### Finding the strain along [0001] under uniaxial stress that gives MgPbSeS (R3m) a chosen minimum direct gap

The strain along [0001] under uniaxial stress is adjusted until the minimum direct gap of MgPbSeS (R3m) lies within 0.020 eV of 0.958 eV. Each run uses PBEsol as implemented in Quantum ESPRESSO 7.5. The available runs cover the settings -2.4, -1.2, 0, +1.2 and +2.4 %. No other setting can be run.

The initial setting is 0 %. It gives 1.047 eV. This value is too high. A single run does not show which way to go, so a second run is made at -2.4 %. It gives 0.897 eV. A straight line through the last two runs reaches the target at about -1.4 %. The nearest available setting is -1.2 %, which gives 0.971 eV. This result lies within the tolerance, so the search ends here.